### Mean nearest-neighbour distance of Zn2SeS (P3m1) as a function of biaxial strain in the (0001) plane

The biaxial strain in the (0001) plane is sought at which the mean nearest-neighbour distance of Zn2SeS (P3m1) comes to 2.4089 Å, to within 0.0010 Å. Runs use MACE-MPA-0 with MACE 0.3.16. The answer is limited to the computed settings, which are 0, +0.75, +1.5 and +2.25 %.

The first run, at +0.75 %, gives 2.4020 Å. The value so far is too low. Since stretching a crystal usually moves its atoms apart, the next run uses +1.5 %, which gives 2.4087 Å. This is within the tolerance of the target, and the search ends after two runs.